The question is which of 14 crystals that contain oxygen has a Young's modulus of 73.7 GPa, within 10.0 GPa. I answer it by calculating the candidates one after another with PET-OMAD-S in UPET. Before choosing, I collected the volume per atom of each candidate from earlier calculations, as shown in the following table.

| candidate | volume per atom (Å³) |
|---|---|
| CrW2O9 (Cmmm) | 14.251 |
| SrWO3 (cubic perovskite) | 12.527 |
| ReW2O9 (P-3m1) | 13.582 |
| LaTaO4 (C2/c) | 13.914 |
| CoAgO2 (P6_3/mmc) | 10.685 |
| Sr6ZrO8 (Fm-3m) | 17.041 |
| SnSeO4 (Cmmm) | 11.934 |
| KTcO4 (I4_1/a) | 16.850 |
| Mg2Pt3O8 (P6_3mc) | 11.328 |
| CrW3O12 (R-3) | 12.580 |
| MoO3 (ReO3 type) | 13.621 |
| CsO2 (I4/mmm) | 22.125 |
| TiSiO4 (F-43m) | 20.554 |
| VWO4 (Cmmm) | 10.268 |

To choose the next candidate, I relied on earlier results for crystals that contain oxygen: in these, a larger volume per atom mostly comes with a lower Young's modulus.

First I calculated MoO3, and the Young's modulus is 293.4 GPa.

Since the result is too high, I moved to TiSiO4, whose volume per atom is larger at 20.554 Å³. The result is 67.8 GPa.

With this result, I have found the crystal I was looking for, after two runs.